Solution sheet: biaxial strain in the (100) plane and the volume per atom of LiNiO2 (C2/m)

The target is a volume per atom of 8.667 Å³ for LiNiO2 (C2/m), within 0.020 Å³. The setting to vary is the biaxial strain in the (100) plane. Each run uses PBEsol in Quantum ESPRESSO. Runs are possible only at 0, +1.5, +3 and +4.5 %.

The first run is at 0 %. It gives 8.281 Å³. The current value is too low. Physics tells us that stretching a crystal usually gives it more volume. This points to +1.5 %, which gives 8.443 Å³. Draw a straight line through the last two results. It meets the target near +3.6 %. So the next run is at +3 %, which gives 8.544 Å³. The last two runs give a straight line. It reaches the target at about +4.8 %. We run at +4.5 %, the nearest setting, and get 8.662 Å³. This meets the target 8.667 Å³. No further runs are needed.